Which of the single layers has the ionisation energy we are after?

Here we search for an ionisation energy of 6.34 eV, within 0.10 eV, among 10 single layers. Candidates are calculated one at a time with RPBE in SIESTA 5.4.2. For the geometry, we used structures that had already been relaxed with PBEsol. For each candidate, the band gap is known from earlier calculations, as shown in the table.

```
candidate  band gap (eV)
Bi2Sb4Te9           0.85
Ga2Sb4Te9           0.25
In2Hg2O5            0.24
InS                 2.23
In2Cd2O5            1.09
Sc2Sb4Te9           0.80
InTe                1.89
Zn2In2O5            1.70
Y2Sb4Te9            1.09
In2Sb4Te9           0.16
```

Among single layers, earlier results show the ionisation energy mostly rising with the band gap: a larger band gap usually means a higher ionisation energy. This guides the search.

Starting with Y2Sb4Te9, we get an ionisation energy of 4.96 eV. We need a higher result, which points to a larger band gap. InTe, with 1.89 eV, gives 5.28 eV. The value is too low, so we choose InS, which has a larger band gap of 2.23 eV. The calculation gives 6.29 eV. We are within the tolerance now, so the search stops here with this crystal after three runs.